For InAs (zinc blende), the question is which share of In replaced by Ga brings the lattice parameter a to 5.88 Å within 0.02 Å. Calculations with SevenNet-0+D3(BJ) in SevenNet were used to find out. It should be said that runs could only be carried out at 0, 25, 50, 75 and 100 %, and no intermediate settings were considered.

The search began with a run at 25 %, giving 6.00 Å. This is too high. One result is not enough to tell which way to move, so a second run was done at 50 %, and it gives 5.89 Å. As this falls within the tolerance, no further runs were needed.